Among 10 films that contain nickel, which one has a density of states near the Fermi level close to 1.770 states/eV per atom? We accept anything within 0.040 states/eV per atom. Each run is an LDA calculation in VASP. Here is the mean nearest-neighbour distance of each candidate. We know these from earlier calculations.

```
candidate        crystal structure    film  mean nearest-neighbour distance (Å)
Co3Ni2Si10(100)               C2/m  10.8 Å                               2.2581
Ta2Ni(101)                  I4/mcm   7.5 Å                               2.4857
Co2NiSi6(10-10)              P-3m1  13.0 Å                               2.2632
Ni2SiGe(001)                  P2_1   9.1 Å                               2.2721
FeCoNi(010)                   Imm2   8.7 Å                               2.3940
MnNiP(010)                    Pnma   5.2 Å                               2.2146
Ni3CuPt2(001)                 P2/m  12.5 Å                               2.4939
LuNi2B2C(100)               I4/mmm   6.8 Å                               1.7994
MnZn2Ni(110)                P4/mmm   7.4 Å                               2.4320
ZnGaNiBi(11-20)               P3m1   8.1 Å                               2.4222
```

For films that contain nickel, a larger mean nearest-neighbour distance mostly goes with a higher density of states near the Fermi level. That is what earlier results show. So it guides which candidate we pick.

The first candidate is Co3Ni2Si10(100). Its density of states near the Fermi level comes out at 0.368 states/eV per atom.

The result is too low, so the next mean nearest-neighbour distance should be larger. Ni3CuPt2(001) has 2.4939 Å. It gives 1.772 states/eV per atom.

This is close enough to 1.770 states/eV per atom. So this crystal is the one we wanted.